Biaxial strain in the (110) plane needed for a target Drude plasma energy in HfN (rock salt)

Search over biaxial strain in the (110) plane for HfN (rock salt). Goal: Drude plasma energy = 9.354 eV within 0.009 eV. Runs: r2SCAN, the unnamed code. Runs are available only at -3.6, -2.4, -1.2 and 0 %.

The first calculation, at -1.2 %, gives 9.422 eV. To see which way to go from a value that is too high, run at -2.4 %. It gives 9.468 eV. A line through the last two results gives about +0.6 %. Nearest setting is 0 %, result 9.350 eV. This is within the tolerance around the target of 9.354 eV, so the search ends here after three runs.